Finding a crystal with a chosen band gap among crystals with the rock-salt structure

Here we search 11 crystals with the rock-salt structure for a band gap of 7.1 eV within 0.2 eV. We run PBE0 calculations in VASP, one candidate after the other. The table below lists the mean atomic mass of each candidate, which is already known.

| candidate | mean atomic mass (u) |
|---|---|
| KBr | 60 |
| AlCl | 31 |
| NaI | 75 |
| LiBr | 43 |
| NaH | 12 |
| SnO | 67 |
| MoSe | 87 |
| SrO | 52 |
| BaTe | 132 |
| RbCl | 60 |
| NaF | 21 |

Among crystals with the rock-salt structure, a higher mean atomic mass has mostly gone with a smaller band gap in earlier results. This tells us where to look first.

The first candidate is NaF, and its band gap comes out as 9.2 eV. To bring the result down, we pick a crystal with a higher mean atomic mass, namely LiBr at 43 u. The calculation gives 6.9 eV. This crystal meets the target of 7.1 eV within the tolerance, so it is the one we were looking for. The search took two runs.